Goal: a lattice parameter a of 6.0751 Å for PbSe (rock salt), within 0.0070 Å, by adjusting the pressure. Calculations: r2SCAN+rVV10, VASP 6.6.1. I have 0, 1, 2 and 4 GPa to choose from when setting up runs, and nothing in between.

At 0 GPa the result is 6.1473 Å.

The result so far is too high. Since pressure usually shortens the lattice parameters, I moved to 2 GPa, which gives 6.0773 Å. That is within the tolerance, so the search ends here.